We search 14 crystals that contain oxygen for one with a density of 5.744 g/cm³, within 0.200 g/cm³. Each candidate is calculated in turn with MACE-MPA-0+D3(BJ) in MACE 0.3.16. The mean atomic mass is already known for every candidate and is listed below.

| candidate | structure | mean atomic mass (u) |
|---|---|---|
| Li2TaNbO6 | P4/mmm | 38 |
| Na2NbPO6 | R32 | 27 |
| SiGeSn2O8 | I-4 | 39 |
| GaCuO2 | P6_3/mmc | 41 |
| Zn2Al2GaInO8 | C2/m | 36 |
| CdSnO3 | R32 | 56 |
| Ba2SrTi3O9 | Pm | 43 |
| BaHf2PbO6 | Amm2 | 80 |
| Na3S2O | P3 | 25 |
| Na2C2SN2O | Pm | 18 |
| Na4IrO4 | I4/m | 39 |
| YAl2GaO6 | R3 | 31 |
| NaYO2 | R-3m | 36 |
| BaSrTi2O6 | R3m | 42 |

Among crystals that contain oxygen, a higher mean atomic mass has in earlier results mostly gone with a higher density, and we use this to pick the next candidate. The search begins with Zn2Al2GaInO8. Its calculated density is 5.512 g/cm³. That falls short. A crystal with a higher mean atomic mass is next, namely Li2TaNbO6 at 38 u, giving 5.128 g/cm³. With Li2TaNbO6, we moved away from the target, which the rule of thumb did not predict. The mean atomic mass alone does not decide the outcome. The search continues. Since the value is too low, we move to BaSrTi2O6, which has a higher mean atomic mass (42 u). The result is 5.498 g/cm³. A linear estimate from the last two results places the target near a mean atomic mass of 45 u. The closest remaining candidate is Ba2SrTi3O9, with 43 u. It gives 5.652 g/cm³. This crystal meets the target of 5.744 g/cm³, so the search stops after four runs.